Cd4TeSeS2 (Pm): finding the right share of Cd replaced by Mg for a target band gap

Here's the question. At what share of Cd replaced by Mg does the band gap of Cd4TeSeS2 (Pm) reach 0.30 eV, within 0.07 eV? We answer it with PBEsol calculations in VASP 6.6.1. The choices are 0, 12.5, 50, 87.5 and 100 %. Those are the only settings we can run.

First run: 50 %. Result: 0.85 eV.

The value is too high. To see which way it moves, we need a second run. At 12.5 % it's 0.32 eV.

Close enough to 0.30 eV. We can stop.